ScAlN2 (R-3m): steering its in-plane stress with the biaxial strain in the (10-10) plane

The task is to find the biaxial strain in the (10-10) plane at which ScAlN2 (R-3m) has an in-plane stress of 2.1 GPa, within 0.5 GPa. Calculations with rev-vdW-DF2, run in CP2K 2026.2, provide the answer. The available runs cover -1, -0.5, +0.5 and +1 % and nothing in between.

We start at −0.5 % and obtain −2.5 GPa. So far the result is too low, and more stretching needs more tensile stress. That points the search toward +0.5 %, where the value becomes 2.4 GPa.

The value meets the target of 2.1 GPa within the tolerance. The search is complete after two runs. Between the runs, interpolation puts the exact value of 2.1 GPa at about +0.439 %.